Which pressure brings the volume per atom of GaIn2Se2S2 (P3m1) to a set value

The question is which pressure gives GaIn2Se2S2 (P3m1) a volume per atom of 22.3 Å³, to within 0.2 Å³, and it is answered by r2SCAN+D3(BJ) calculations in VASP. Calculations are available only at 0, 2, 4 and 8 GPa, so the answer has to be chosen from among these settings.

We begin at 0 GPa and obtain 25.5 Å³.

We know that pressure lowers the volume per atom. With the value so far too high, this tells us to continue with 2 GPa, and that run yields 24.4 Å³.

Taking the last two runs as points on a straight line puts the target at roughly 5.8 GPa. Running at 4 GPa, as near to that as the settings allow, gives 23.5 Å³.

Drawing a straight line through the last two results, we expect the target near 6.7 GPa. We therefore run at 8 GPa, the closest available setting, and obtain 22.2 Å³.

That is close enough to the target, and the search is complete after four runs.